# Reaching a target volume per atom in Ca3In (Fm-3m) by adjusting the biaxial strain in the (111) plane

This section asks what biaxial strain in the (111) plane brings the volume per atom of Ca3In (Fm-3m) to 32.0 Å³. A tolerance of 0.1 Å³ applies, and the calculations use PBEsol in the unnamed code. No settings other than -0.75, 0, +0.75 and +1.5 % can be run.

At 0 %, the first calculation gives 31.2 Å³.

Because stretching a crystal usually gives it more volume, the search can respond to a value that is too low in a definite way. It continues with +1.5 %. That run gives 32.0 Å³.

This meets the target of 32.0 Å³ within the tolerance. Two runs were needed in total.